The aim here is to find the strain along [0001] under uniaxial stress at which Ga3InTe2Se2 (P3m1) has a uniaxial stress of -0.692 GPa, within 0.060 GPa, using PBE+D3(BJ) calculations in the unnamed code. Calculations can be carried out only at -2, -1, +1 and +2 %, so any answer is restricted to these settings.

A first calculation at -1 % returns -0.341 GPa. Because more stretching needs more tensile stress and the current value is too high, the workflow selects -2 % as the next setting. It returns -0.715 GPa.

As this falls within the tolerance, the search is complete after two runs. For reference, interpolating between runs places exactly -0.692 GPa at around -1.94 %.